This section seeks the pressure at which AlIn2Sb2As (Imm2) attains a band gap of 0.62 eV, to within 0.02 eV, using GLLB-SC as implemented in GPAW. Before these calculations were carried out, the crystal structures had been relaxed with a different method, r2SCAN. Calculations are available only at 0, 1.5, 3 and 4.5 GPa, so the answer can be given only in terms of these settings.

The first setting tried is 4.5 GPa, which gives 0.95 eV.

The opening run used a setting at the limit of the range, and its value turned out to be too high. This left only one side of the range open, so the search moved on to 3 GPa, where the value was 0.80 eV.

Drawing a straight line through the two most recent runs places the target at roughly 1.2 GPa, so the next run is made at the nearest available setting, 1.5 GPa, and gives 0.63 eV.

No further calculation is required, as this result already lies within the tolerance.